We look for a crystal with a maximum zone-centre phonon frequency without LO shift of 436.70 cm⁻¹, within 20.00 cm⁻¹, among 11 crystals that contain niobium. Candidates are calculated one at a time with PBEsol, using VASP 6.6.1.

Each candidate's mean atomic mass is already available and is shown in the table below.

```
candidate          mean atomic mass (u)
TaNbRu2 (Heusler)                 119.0
NbWSi (P-62m)                     101.6
YNbO4 (I4_1/a)                     41.0
LiNbS3 (R3c)                       39.2
ZrNbC (R3m)                        65.4
NbMnO4 (I-4m2)                     35.3
TaNbTe8 (P422)                    129.5
NbV (CsCl type)                    71.9
Li3NbO4 (I-42m)                    22.2
Ta4NbP5 (P-6m2)                    97.2
Ca2NbO4 (I4/mmm)                   33.9
```

Among crystals that contain niobium, a higher mean atomic mass has mostly gone together with a lower maximum zone-centre phonon frequency without LO shift in earlier results, and the search uses this to choose the next candidate.

1. Starting with TaNbRu2, the calculated maximum zone-centre phonon frequency without LO shift is 149.84 cm⁻¹.
2. The result is below the target. We therefore move to a crystal with a lower mean atomic mass, namely NbV (71.9 u), which gives 245.61 cm⁻¹.
3. That is too low. A candidate with a lower mean atomic mass is needed, so LiNbS3 (39.2 u) comes next and gives 445.01 cm⁻¹.

This is the crystal the search was looking for.